Out of 12 crystals that contain molybdenum, one with a formation energy of −1.25 eV/atom is wanted, within 0.09 eV/atom. The formation energy of each candidate is calculated separately, with r2SCAN in VASP.

From earlier calculations, the mean nearest-neighbour distance is already known for each candidate. The values are as follows.

```
candidate	mean nearest-neighbour distance (Å)
Ba2WMoO6 (Fm-3m)	2.17
Ti2MoCN2 (P-3m1)	2.12
MoAsP (Cmc2_1)	2.35
Ga3WMo2O12 (C2/m)	1.91
Ag3Ir3W4Mo2 (Pm)	2.72
TiMo3 (Cmmm)	2.71
Mo3Sb7 (Im-3m)	2.81
NbCo6Mo (P4/mmm)	2.51
PtIrRuMo3 (Amm2)	2.73
WMoS3O (Amm2)	2.21
TiTa2Nb2MoN6 (P-6)	2.07
ZrTi2MoC4 (P2/m)	2.19
```

Among crystals that contain molybdenum, a larger mean nearest-neighbour distance has mostly gone together with a higher formation energy in earlier results, and the search uses this to choose the next candidate. A first calculation for ZrTi2MoC4 gives a formation energy of −0.77 eV/atom. That is too high. A candidate with a smaller mean nearest-neighbour distance is needed, so TiTa2Nb2MoN6 (2.07 Å) comes next and gives −1.30 eV/atom. The search ends with TiTa2Nb2MoN6, whose value of −1.30 eV/atom meets the target after two runs.